### Mg4TeSeS2 (P3m1): setting the minimum direct gap through the choice of thickness of a film with (11-20) faces

Which thickness of a film with (11-20) faces brings the minimum direct gap of Mg4TeSeS2 (P3m1) to 2.3 eV, within 0.1 eV? Calculations with PBE in GPAW can answer this. These values refer to structures relaxed beforehand with PBEsol. No settings other than 4.2, 6.3, 8.4 and 10.5 Å can be used for the runs.

At 6.3 Å, the calculation gives 2.6 eV. The value is above the target. Since one point does not indicate the direction, I tried 10.5 Å next, which gave 2.3 eV. With the result inside the tolerance, the search stops at this point.